Question: at which strain along [110] under uniaxial stress does the transverse strain of Sr2FeClO3 (P4/nmm) reach 0.41 %, within 0.09 %? Calculations with PBEsol in VASP 6.6.1 are used to answer it. Only the settings -3, -1.5, +1.5 and +3 % are accessible to the calculations.

At -3 %, the first calculation yields 0.96 %.
The current value is too high. Since a crystal that is stretched in one direction usually shrinks across it, the next run moves to +1.5 %, which gives -0.42 %.
The last two runs define a straight line that meets the target at about -1.2 %. At -1.5 %, the nearest setting available, the result is 0.45 %.
That lies within the tolerance, so no further run is needed. Total: three runs.